Tuning the volume per atom of BiSbTeSe2 (P2/m) by share of Se replaced by S

The question is at which share of Se replaced by S the volume per atom of BiSbTeSe2 (P2/m) reaches 29.659 Å³, to within 0.100 Å³. We answer it by calculation with PET-MAD-S 1.6+D3(BJ) in UPET. It is worth stating the constraint explicitly: the only settings available for runs are 0, 25, 50, 75 and 100 %.

At 100 %, the starting point, the result is 27.725 Å³. The first run used a setting at one end of the available range, and its value came out too low. Only settings on one side remain, so the next run uses 75 %. It gives 28.297 Å³. If we draw a straight line through the last two points, it meets the target near 15 %. We take 25 %, the closest setting we have, and obtain 29.221 Å³. Treating the last two runs as lying on a straight line, the target falls at about 1 %. At 0 %, the nearest available setting, we find 29.700 Å³. This result is within the tolerance, so the search is finished.

It helps to have the runs side by side, so here they are in the order in which they were performed.

```
share replaced (%),volume per atom (Å³)
100,27.725
75,28.297
25,29.221
0,29.700
```